This search looked for a crystal among 9 crystals of space group Ama2 whose formation energy was −1.96 eV/atom to within 0.04 eV/atom. Each candidate was calculated separately with PBE+U in VASP 6.6.1.

Values of mean atomic mass, available in advance for all candidates, are listed here.

```
candidate    mean atomic mass (u)
Li2Co2Ge2O7                    30
MnAg4O3                        67
Na2Co2Ge2O7                    32
VAuO2                          70
Na2Co2Si2O7                    26
EuHgSnSe4                     112
KMnTlO2                        66
Co2Ag2Si2O7                    39
K2Co2Ge2O7                     35
```

The choice was guided by earlier results for crystals of space group Ama2: in most of them, a higher mean atomic mass came with a higher formation energy.

1. The first calculation, for Na2Co2Si2O7, gave −2.42 eV/atom.
2. Being too low, the value called for a crystal with a higher mean atomic mass. K2Co2Ge2O7, at 35 u, was chosen and gave −1.90 eV/atom.
3. A straight line through the last two results put the target at a mean atomic mass of about 34 u. Of the remaining candidates, Na2Co2Ge2O7 came nearest, with 32 u, and it gave −1.90 eV/atom.
4. To bring the value down toward the target, Li2Co2Ge2O7 was taken next for its lower mean atomic mass of 30 u. The result was −1.93 eV/atom.

This crystal was accepted as the one sought, which ended the search.